This section describes a search among 10 crystals of space group Amm2 for one whose density equals 6.0 g/cm³, within 0.3 g/cm³. Each candidate is calculated individually with PBEsol in the unnamed code. Each candidate is listed below together with its mean atomic mass, which is already known.

```
candidate    mean atomic mass (u)
In4SiSnO10                     48
RhRu11                        101
ZrTi2NbSi8                     42
AgGaS2                         60
Eu2Al5GaPt2                    90
NbGaPb2O6                      67
Ta3Nb2N5                       80
TiFeCoO5                       30
MoPbO5                         55
LiMg14Sn                       29
```

Among crystals of space group Amm2, a higher mean atomic mass has mostly been found together with a higher density in earlier results, and the search is directed accordingly. The first candidate is Ta3Nb2N5, whose density comes out as 12.5 g/cm³. The value lies above the target. The search therefore moves to TiFeCoO5, whose mean atomic mass of 30 u is lower, and obtains 5.0 g/cm³. A linear estimate from the two most recent results puts the target near a mean atomic mass of 37 u. The nearest remaining candidate is ZrTi2NbSi8 (42 u), which yields 4.8 g/cm³. The result for ZrTi2NbSi8 moved away from the target, contrary to the rule of thumb, which shows that the mean atomic mass is not the only factor. The search continues. As the result is too low, a candidate with a higher mean atomic mass is taken next. For In4SiSnO10 (48 u), the calculation gives 6.0 g/cm³. The value agrees with the target of 6.0 g/cm³ within the tolerance, so this crystal is the one being looked for.